**How the electron affinity of NiCl2 (single layer) depends on biaxial strain in its plane: status of the search**

The aim of this search is the biaxial strain in its plane that brings the electron affinity of NiCl2 (single layer) to 5.46 eV within 0.01 eV. All runs use PBE in SIESTA. Runs are possible only at -1.2, 0, +1.2 and +2.4 %, so the answer has to come from these settings.

I started at 0 %, which gives 5.49 eV.

The value is too high so far. With only one point the direction is unknown, so next I calculated at -1.2 % and got 5.44 eV.

I end this search without a setting that fits. The results for the neighbouring settings -1.2 % and 0 % lie on either side of 5.46 eV, yet both fall outside the tolerance. I report -1.2 % as the closest, with 5.44 eV, and note that a straight line between the two results would reach the target at about -0.7 %.